# Searching among point defects in crystals that contain aluminium for a given substitution energy

I wanted to find out which of 14 point defects in crystals that contain aluminium had a substitution energy of 1.11 eV, within 0.20 eV. The candidates were calculated one at a time with PBEsol in VASP 6.6.1.

Before the search, the distance to the site's neighbours of each candidate was collected from earlier calculations:

```json
[
  {"candidate": "Al2CoNi3", "crystal structure": "P4mm", "defect": "Ga-doped, cell of 24 atoms", "mean distance to neighbours (Å)": 2.432},
  {"candidate": "AlCuSi2O6", "crystal structure": "C2/c", "defect": "Ge-doped, cell of 40 atoms", "mean distance to neighbours (Å)": 1.910},
  {"candidate": "Al2Ga4As3P3", "crystal structure": "Pm", "defect": "Si-doped, cell of 24 atoms", "mean distance to neighbours (Å)": 2.400},
  {"candidate": "NbAl5Ni2", "crystal structure": "I4/mmm", "defect": "Co-doped, cell of 32 atoms", "mean distance to neighbours (Å)": 2.555},
  {"candidate": "AlBN2", "crystal structure": "P-4m2", "defect": "Si-doped, −1% biaxial strain in the (001) plane, cell of 32 atoms", "mean distance to neighbours (Å)": 1.748},
  {"candidate": "Al2SiO5", "crystal structure": "P-1", "defect": "Zn-doped, cell of 32 atoms", "mean distance to neighbours (Å)": 2.031},
  {"candidate": "Al2In4Sb5P", "crystal structure": "P3m1", "defect": "Se-doped, cell of 36 atoms", "mean distance to neighbours (Å)": 2.701},
  {"candidate": "AlInCu2O4", "crystal structure": "R-3m", "defect": "Cd-doped, cell of 32 atoms", "mean distance to neighbours (Å)": 2.212},
  {"candidate": "GaAl3N4", "crystal structure": "Pm-3m", "defect": "C-doped, cell of 32 atoms", "mean distance to neighbours (Å)": 2.054},
  {"candidate": "Ga3AlN4", "crystal structure": "Pm", "defect": "Mn-doped, cell of 32 atoms", "mean distance to neighbours (Å)": 1.961},
  {"candidate": "AlGaAg2Se4", "crystal structure": "I-4", "defect": "Cd-doped, cell of 32 atoms", "mean distance to neighbours (Å)": 2.607},
  {"candidate": "AlRe3", "crystal structure": "Cmcm", "defect": "C-doped, cell of 24 atoms", "mean distance to neighbours (Å)": 2.530},
  {"candidate": "Al3Ag", "crystal structure": "Cmmm", "defect": "Pb-doped, cell of 32 atoms", "mean distance to neighbours (Å)": 2.988},
  {"candidate": "AlGaIn2Sb4", "crystal structure": "P-4m2", "defect": "Mg-doped, cell of 32 atoms", "mean distance to neighbours (Å)": 2.767}
]
```

Earlier results for point defects in crystals that contain aluminium showed that those with a larger distance to the site's neighbours mostly had a lower substitution energy, and this was used to guide the choice of candidates.

The search began with C-doped GaAl3N4. Its substitution energy came out as 4.41 eV. This was too high, so a crystal with a larger distance to the site's neighbours was chosen next: Cd-doped AlGaAg2Se4, whose distance to the site's neighbours was 2.607 Å. It gave 1.03 eV. This was the crystal that was being looked for, so the search ended.